Young's modulus among crystals of space group Pm-3m that contain sulfur

Which of 10 crystals of space group Pm-3m that contain sulfur has a Young's modulus of 60.16 GPa, within 3.00 GPa? The Young's modulus is calculated with PET-OMAD-S in UPET 0.3.1, one candidate at a time.

The formation energy of each candidate, known from earlier calculations, is listed below.

| candidate | formation energy (eV/atom) |
|---|---|
| Li8Se3S | −1.281 |
| Sc4Se3S | −1.765 |
| YPb3S4 | −0.884 |
| La4Se3S | −1.912 |
| Sr4Te3S | −1.792 |
| Y4Se3S | −1.920 |
| Y4PS3 | −2.076 |
| Na8Se3S | −1.045 |
| Ca3SnS | −1.164 |
| Ba3MgS4 | −1.751 |

Among crystals of space group Pm-3m that contain sulfur, a higher formation energy has mostly gone with a lower Young's modulus in earlier results, and the search uses this as a guide.

1. The first candidate is Sc4Se3S, with a Young's modulus of 115.40 GPa.
2. The value is too high, so we turn to YPb3S4, whose formation energy is higher at −0.884 eV/atom. Its result is 56.34 GPa.
3. From a straight line through the two latest results, the target corresponds to a formation energy of roughly −0.941 eV/atom. Among the remaining crystals, Na8Se3S (−1.045 eV/atom) is closest. Its result is 37.32 GPa.
4. Against the rule of thumb, the value for Na8Se3S departs from the target. The formation energy is therefore only a partial guide, and the search continues. Being below the target, this calls for a lower formation energy. Li8Se3S, at −1.281 eV/atom, gives 61.98 GPa.

With a result inside the tolerance, this is the crystal sought, found after four runs.